Searching over biaxial strain in the (0001) plane for a target volume per atom in SiC (P6_3mc)

For SiC (P6_3mc) I wanted the biaxial strain in the (0001) plane at which the volume per atom reaches 10.71 Å³, within 0.03 Å³. I searched for it with PBE calculations in VASP 6.6.1. The settings are limited to 0, +1.2, +2.4 and +3.6 %, so any run has to use one of them.

The first run, at +3.6 %, gave 11.19 Å³. The current value is too high. Stretching a crystal usually gives it more volume, so I chose +2.4 % as the next setting. It gave 10.96 Å³. Following a straight line through the last two runs leads to about +1.1 %. The nearest available setting, +1.2 %, gave 10.73 Å³. Since this lies within the tolerance, no further runs were needed. The search took three runs in total.